### The formation energy of crystals that contain gallium and the search for a prescribed value

The aim is to identify, among 12 crystals that contain gallium, one with a formation energy of -0.2184 eV/atom within 0.0500 eV/atom. The candidates are calculated one after the other with r2SCAN+D3(BJ)-ATM in the unnamed plane-wave code. Earlier calculations provide the volume per atom for every candidate. These values are collected in the following table.

```
candidate             volume per atom (Å³)
Sr2NbGaO6 (Fm-3m)                   12.218
Al2GaIn2As5 (R3m)                   24.741
Al2GaIn2P5 (R3m)                    22.261
Ga4In4Bi3SbAs4 (R3m)                29.447
Al2GaIn2N5 (R3m)                    12.527
GaCuO2 (P6_3/mmc)                   10.811
Al2Ga2InP5 (Imm2)                   21.177
Ga2SbAs (P3m1)                      25.484
Ga3InAsN3 (Amm2)                    14.776
Al2GaIn2Sb5 (R3m)                   31.176
GaIn4P5 (R3m)                       24.393
GaInSe2 (R3m)                       27.089
```

For crystals that contain gallium, a larger volume per atom has mostly been found to go with a higher formation energy in earlier results, and the choice of the next candidate is guided accordingly. For the first candidate, Al2GaIn2N5, the calculation gives -0.7319 eV/atom. This result is too low, so a crystal with a larger volume per atom is taken next: Ga3InAsN3, with a volume per atom of 14.776 Å³. It gives -0.3068 eV/atom. The value is too low. The next candidate is therefore Al2Ga2InP5, whose volume per atom is larger, at 21.177 Å³, and for which -0.5593 eV/atom is obtained. For Al2Ga2InP5, the result departs from the target instead of approaching it. The volume per atom therefore cannot be the sole guide, and the search goes on. A crystal with a larger volume per atom is needed because the last value is too low. The choice falls on Al2GaIn2As5 (volume per atom 24.741 Å³), which gives -0.4528 eV/atom. To raise the result, a crystal with a larger volume per atom is required, and GaInSe2, with 27.089 Å³, is selected. It gives -0.6454 eV/atom. Against the expectation from the rule of thumb, the value for GaInSe2 lies further from the target. It follows that the volume per atom is not all that matters, and further candidates are examined. Since the value falls short of the target, a candidate with a larger volume per atom is chosen, namely Al2GaIn2Sb5 (31.176 Å³). The calculation yields -0.2008 eV/atom. With this, the crystal that was sought has been found.